A search was made for the strain along [0001] under uniaxial stress at which the volume per atom of ZnCdSeS (P3m1) equals 23.89 Å³ to within 0.02 Å³, using Stillinger-Weber as implemented in LAMMPS 22 Jul 2025. Calculations are available only at 0, +1.2, +2.4 and +3.6 %, so the search is confined to these settings.

The value obtained at 0 %, the starting point, is 23.60 Å³.

Because stretching a crystal usually gives it more volume, a result that is too low points to the side of the range where +2.4 % lies, and the run at that setting gave 23.88 Å³. That result falls within the tolerance, which brought the search to an end.